Using PBEsol in VASP, we calculate the density of states near the Fermi level of Ir (fcc) at several settings of the share of Ir replaced by Rh, looking for the one that gives 1.345 states/eV per atom within 0.020 states/eV per atom. Runs are available at 0, 25, 50, 75 and 100 % and at no other settings.

The first run, at 50 %, gives 1.145 states/eV per atom. That is too low. With one run we cannot yet tell which way to go, so we try 25 % next and get 1.054 states/eV per atom. Wrong way. The next run goes to the other side, at 100 %, and yields 1.349 states/eV per atom. This lies within the tolerance, so we are done.